Among 13 crystals of four elements, which one has a minimum direct gap of 0.580 eV, within 0.040 eV? SCAN calculations in VASP are run for one candidate at a time. Geometries were not relaxed here. They were taken from a relaxation with rev-vdW-DF2.

The table lists the mean atomic mass of all candidates, known beforehand.

| candidate | mean atomic mass (u) |
|---|---|
| GeSb2Te3Se (Cm) | 111.1 |
| WMoTeSe3 (P3m1) | 107.4 |
| GeSb2Te3Se (R3m) | 111.1 |
| Mo4Te2SeS5 (Cm) | 73.2 |
| GaGe2BiS5 (P3m1) | 64.9 |
| MgGe2SnS5 (P3m1) | 49.8 |
| WMo3Se4S4 (Pm) | 76.3 |
| Mg2CdSnO4 (Pmm2) | 43.0 |
| Ge3SnTeSe3 (Pm) | 87.6 |
| MgGeTeSe (P-6m2) | 75.9 |
| Ge2SbAsTe5 (P3m1) | 108.9 |
| ScGe2SbSe5 (P3m1) | 78.5 |
| SnPbTeS (Pmn2_1) | 121.4 |

For crystals of four elements, earlier results indicate that the minimum direct gap is mostly smaller where the mean atomic mass is higher. The search uses this to decide which candidate to try.

Run 1 is Mg2CdSnO4. Its minimum direct gap comes out as 1.594 eV.

This is too high. The next candidate is GeSb2Te3Se (Cm), whose mean atomic mass is higher, at 111.1 u. It gives 0.202 eV.

Linear estimate: a mean atomic mass of about 92.6 u. Nearest remaining candidate: Ge3SnTeSe3, with 87.6 u. Result: 0.593 eV.

That matches 0.580 eV. Search done after three runs.